Calculations with PET-OMAD-S in UPET are used to search 13 crystals with the rock-salt structure for one whose heat capacity at 300 K comes to 19.9 J/(K·mol of atoms), allowing a deviation of 0.3 J/(K·mol of atoms), with one candidate calculated at a time.

Earlier calculations have already provided the mean nearest-neighbour distance for every candidate, and these values are collected below.

```
candidate  mean nearest-neighbour distance (Å)
CaSe                                     2.934
KI                                       3.503
LaTe                                     3.195
BaS                                      3.173
VC                                       2.058
BaTe                                     3.472
RbCl                                     3.272
TaC                                      2.220
HfB                                      2.397
NbC                                      2.226
ZrB                                      2.433
AlN                                      2.024
TlI                                      3.436
```

Earlier results for crystals with the rock-salt structure show that those with a larger mean nearest-neighbour distance mostly have a higher heat capacity at 300 K, and this trend guides the choice of candidates.

The search begins with BaS, whose heat capacity at 300 K comes out as 24.5 J/(K·mol of atoms). The result lies above the target, so the next candidate should have a smaller mean nearest-neighbour distance. This is ZrB, whose mean nearest-neighbour distance is 2.433 Å, and it yields 20.0 J/(K·mol of atoms). This is accordingly the crystal that the search set out to find.